**Finding among crystals that contain magnesium a crystal with a target band gap**

Out of 13 crystals that contain magnesium, the aim was to find one with a band gap of 0.8 eV, allowing 0.2 eV. Candidates were calculated one after another with LAK in VASP 6.6.1. The calculations started from structures that had been relaxed with r2SCAN. The known mean atomic mass of each candidate is given below.

```
candidate      structure  mean atomic mass (u)
MgCd2S3           P6_3mc                 57.55
MgCd2Te2S           Imm2                 89.40
Mg3CdO4            Pm-3m                 31.17
Mg3Te2S             C2/m                 60.03
MgZn7O8               Cm                 38.12
Mg3Ag2P2S         P4/mmm                 47.83
Mg3Au           P6_3/mmc                 67.47
BaMgSn2O6         P4/mmm                 49.50
Mg2Ge       antifluorite                 40.41
Na2MgSiO4         C222_1                 20.30
Sr2MgGe2O7       P-42_1m                 38.07
Ca3MgC4N8           R-3m                 19.04
Mg2CdWO6            Imm2                 44.09
```

For crystals that contain magnesium, earlier results indicated that a higher mean atomic mass mostly went with a smaller band gap. We used this to choose among the candidates. Starting with Ca3MgC4N8, we found a band gap of 3.9 eV. The last value exceeded the target, so Mg3Te2S, with its higher mean atomic mass of 60.03 u, was calculated next, giving 0.9 eV. With the value inside the tolerance around the target of 0.8 eV, this crystal was the answer, found after two runs.